## Finding the strain along [100] under uniaxial stress that gives SrSnO3 (Imma) a target volume per atom

At which strain along [100] under uniaxial stress does the volume per atom of SrSnO3 (Imma) come to 13.98 Å³, within 0.01 Å³? Calculations with PET-OMat-S in UPET answer the question. The data set contains runs at 0, +0.8, +1.6 and +2.4 % only.

At 0 %, the first calculation yields 13.79 Å³.

Because the value is too low and stretching a crystal usually gives it more volume, the search chooses +0.8 % next. That run returns 13.85 Å³.

A straight line through the last two runs reaches the target at about +2.53 %. The nearest available setting is +2.4 %, which gives 13.98 Å³.

This lies within the tolerance, so the search stops.